**Screening crystals of space group P-3m1 that contain oxygen for a crystal with a given elastic constant C11**

To find a crystal among 9 crystals of space group P-3m1 that contain oxygen whose elastic constant C11 is 256 GPa, within 3 GPa, we run rev-vdW-DF2 calculations in VASP for one candidate at a time.

Earlier calculations provide the formation energy of each candidate, and we list these values here.

\begin{tabular}{lr}
\hline
candidate & formation energy (eV/atom) \\
\hline
CdH2O2 & -1.11 \\
Zn3H4O5 & -1.24 \\
NiH2O2 & -0.90 \\
MnH2O2 & -1.15 \\
MgH2O2 & -1.86 \\
FeH2O2 & -0.97 \\
Al2CdSnO6 & -2.20 \\
Mg3H4O5 & -2.03 \\
Cd3H4O5 & -1.10 \\
\hline
\end{tabular}

Since earlier results for crystals of space group P-3m1 that contain oxygen show that a higher formation energy mostly goes with a lower elastic constant C11, this trend serves as a guide in the search. The first candidate is Mg3H4O5, and its elastic constant C11 comes out as 188 GPa. Being below the target, this points to a lower formation energy, so we try Al2CdSnO6 at -2.20 eV/atom. It yields 258 GPa. This is the crystal we wanted, and the search ended after two runs.